## Finding the biaxial strain in the (0001) plane that gives LaAlO3 (R-3c) the right density

Calculations with optB88-vdW in SIESTA 5.4.2 are used to track down the biaxial strain in the (0001) plane at which the density of LaAlO3 (R-3c) comes to 6.272 g/cm³, allowing a margin of 0.010 g/cm³. Runs are available at -0.8, 0, +0.8 and +1.6 % and at no other settings.

The search begins at 0 %, where the result is 6.351 g/cm³.

So far the result is too high. Physics offers a guide here: stretching a crystal usually lowers its density. Following that hint, the next run uses +0.8 % and yields 6.271 g/cm³.

That is within the tolerance, so the search ends there, after two runs.

An interpolation between the runs puts the point of exactly 6.272 g/cm³ at roughly +0.790 %.